At which biaxial strain in the (001) plane does the minimum direct gap of SiO2 (C222_1) reach 6.284 eV, to within 0.005 eV? Calculations with r2SCAN in the unnamed plane-wave code answer the question. The available runs cover -1, -0.5, 0, +0.5 and +1 % and nothing in between.

A first run at 0 % returns 6.332 eV. The value is above the target. One point gives no direction, so we try +0.5 % next and get 6.310 eV. A straight line through the last two runs reaches the target at about +1.09 %. The nearest available setting is +1 %, which gives 6.287 eV. With the target reached within the tolerance, no further runs are needed. In total the search took three runs.